Which biaxial strain in the (001) plane brings the band gap of MgAg2SiS4 (I-4) to 1.667 eV within 0.008 eV? PBE+D3(BJ) runs in VASP 6.6.1 decide it. Relaxation of the structures was done earlier, with PBEsol. Settings other than 0, +1.5, +3 and +4.5 % cannot be run.

Beginning at 0 %: 1.837 eV.

With the first run at an end of the range and its value too high, only one direction is left. Running +1.5 % gives 1.782 eV.

The last two points, joined by a straight line, give about +4.6 %. Closest available is +4.5 %, giving 1.667 eV.

That meets the target of 1.667 eV within tolerance after three runs. Search complete.